A search over crystals of space group Pmn2_1 that contain selenium for a given maximum zone-centre phonon frequency without LO shift

Using MACE-MPA-0 in MACE, the maximum zone-centre phonon frequency without LO shift of 9 crystals of space group Pmn2_1 that contain selenium is calculated one at a time until one comes to 245.14 cm⁻¹, within 9.00 cm⁻¹. Earlier calculations give the mean nearest-neighbour distance for every candidate, as follows:

```
candidate   mean nearest-neighbour distance (Å)
Co2SeC                                     2.00
FeTeSe                                     2.42
MnCoSeC                                    2.02
RuTeSe                                     2.54
In2SeS                                     2.59
CuAgSb2Se4                                 2.54
FeSeS                                      2.27
OsTeSe                                     2.53
Zn2TeSe                                    2.54
```

For crystals of space group Pmn2_1 that contain selenium, earlier results suggest that the mean nearest-neighbour distance and the maximum zone-centre phonon frequency without LO shift mostly move in opposite directions: a larger mean nearest-neighbour distance tends to mean a lower maximum zone-centre phonon frequency without LO shift. I chose the candidates with this in mind.

The first candidate was Zn2TeSe, with a maximum zone-centre phonon frequency without LO shift of 191.73 cm⁻¹. Too low, so the search moved to a smaller mean nearest-neighbour distance. The next candidate, FeTeSe with 2.42 Å, gave 241.53 cm⁻¹. With 241.53 cm⁻¹, FeTeSe meets the target of 245.14 cm⁻¹. In all, this took two runs.